Candidates among crystals of space group Imm2 that contain sulfur for a specified effective electron mass

This brief looks among 9 crystals of space group Imm2 that contain sulfur for one with an effective electron mass of 0.21 mₑ, with a tolerance of 0.01 mₑ. Runs use r2SCAN in VASP 6.6.1, one candidate at a time.

Earlier calculations supply the following minimum direct gaps for the candidates.

| candidate | minimum direct gap (eV) |
|---|---|
| Zn2Hg2SnS5 | 1.500 |
| AlGaTeS2 | 2.509 |
| MgCd2SeS2 | 2.065 |
| Cd5SeS4 | 1.330 |
| BeCd2SeS2 | 2.063 |
| Zn4CdSe4S | 1.753 |
| Cd5TeSe3S | 0.902 |
| Cd3SeS2 | 1.298 |
| Mg5TeSeS3 | 2.627 |

For crystals of space group Imm2 that contain sulfur, earlier results show minimum direct gap and effective electron mass mostly rising together: a larger minimum direct gap usually means a larger effective electron mass. I pick candidates accordingly.

1. The search begins with Cd3SeS2, with an effective electron mass of 0.13 mₑ.
2. Too low. I pick Zn4CdSe4S, with a larger minimum direct gap of 1.753 eV, and get 0.13 mₑ.
3. The result is below the target. Next is MgCd2SeS2, whose minimum direct gap is larger at 2.065 eV. It gives 0.19 mₑ.
4. Below the target, so the next candidate should have a larger minimum direct gap. AlGaTeS2, at 2.509 eV, gives 0.40 mₑ.

After four runs, I find no untried candidate with a minimum direct gap between 2.065 eV and 2.509 eV, which is the range where the results so far and the search rule place the wanted crystal. The closest result was that of MgCd2SeS2, at 0.19 mₑ.